## Locating a desired minimum direct gap among crystals of space group Cm

We sought, among 14 crystals of space group Cm, one with a minimum direct gap of 1.9 eV, within 0.1 eV. The minimum direct gap was calculated for one candidate at a time, using PBEsol in VASP.

Below, the candidates are listed together with their formation energy, taken from earlier calculations.

<table>
<tr><th>candidate</th><th>formation energy (eV/atom)</th></tr>
<tr><td>ZrGePb2N4</td><td>-0.337</td></tr>
<tr><td>Mg5SeS4</td><td>-1.370</td></tr>
<tr><td>YSc3Ga2N6</td><td>-1.327</td></tr>
<tr><td>Al5GaSb4P2</td><td>-0.191</td></tr>
<tr><td>Hf3Ti3N4O6</td><td>-2.659</td></tr>
<tr><td>Au5PS4Cl2</td><td>-0.059</td></tr>
<tr><td>K4AgAuBiSb</td><td>-0.388</td></tr>
<tr><td>Lu2ScNbO7</td><td>-3.343</td></tr>
<tr><td>ZrSn2Pb3O9</td><td>-1.863</td></tr>
<tr><td>MgPb3Se2S2</td><td>-0.716</td></tr>
<tr><td>Al2GaInSb4</td><td>-0.095</td></tr>
<tr><td>Cs2RbKS6</td><td>-0.856</td></tr>
<tr><td>InB2AsN2</td><td>-0.061</td></tr>
<tr><td>Ba4Y2ScAlSe10</td><td>-1.835</td></tr>
</table>

Among crystals of space group Cm, a higher formation energy has mostly gone with a smaller minimum direct gap in earlier results. The search was guided by this relation. With Au5PS4Cl2 as the first candidate, the minimum direct gap is 1.4 eV. With the value below the target, we turned to K4AgAuBiSb, whose formation energy is lower at -0.388 eV/atom, giving 1.2 eV. Contrary to expectation, K4AgAuBiSb brought the result further away. Other factors besides the formation energy play a role, and the search goes on. Being too low, the value calls for a lower formation energy. For Cs2RbKS6, with -0.856 eV/atom, the result is 1.5 eV. From the last two results, a straight line meets the target at a formation energy of roughly -1.480 eV/atom. Among those left, Mg5SeS4 is nearest with -1.370 eV/atom, and its result is 2.9 eV. With the value above the target, we turned to YSc3Ga2N6, whose formation energy is higher at -1.327 eV/atom, giving 1.9 eV. This crystal is therefore the one sought, and the search ended after five runs.